We search for the strain along [0001] under uniaxial stress that brings the volume per atom of Al3AsP2 (P3m1) to 21.374 Å³, with a tolerance of 0.010 Å³. Each run uses PBEsol in VASP. Only the settings -1, -0.5, 0, +0.5 and +1 % are available for runs.

At −0.5 %, the first calculation yields 21.195 Å³. It is known that stretching a crystal usually gives it more volume. The value so far is too low, so the next run uses 0 %, with a result of 21.257 Å³.

The last two runs define a line that meets the target near +0.94 %. Running at +1 %, the nearest setting, gives 21.381 Å³. The result lies within the tolerance, and the target of 21.374 Å³ is met after three runs.

Below, the runs described above are listed in the order they were made.

\begin{tabular}{lr}
\hline
strain (\%) & volume per atom (Å³) \\
\hline
-0.5 & 21.195 \\
0 & 21.257 \\
1 & 21.381 \\
\hline
\end{tabular}